We want to find the pressure at which GaBP2 (P-4m2) has a density of 3.764 g/cm³, to within 0.007 g/cm³. The calculations are done with PBE in CP2K. No settings other than 0, 1.5, 3 and 4.5 GPa can be used for a run.

The first run, at 0 GPa, gives 3.710 g/cm³.

Known from physics: pressure raises the density. With the current value too low, the search moves to 3 GPa and obtains 3.809 g/cm³.

A straight line through the two latest points gives about 1.6 GPa. We run the nearest available setting, 1.5 GPa, and get 3.761 g/cm³.

That is close enough to the target, and no further run is needed.

Below, the runs described in this section are listed in the order in which they were done.

```
pressure (GPa),density (g/cm³)
0,3.710
3,3.809
1.5,3.761
```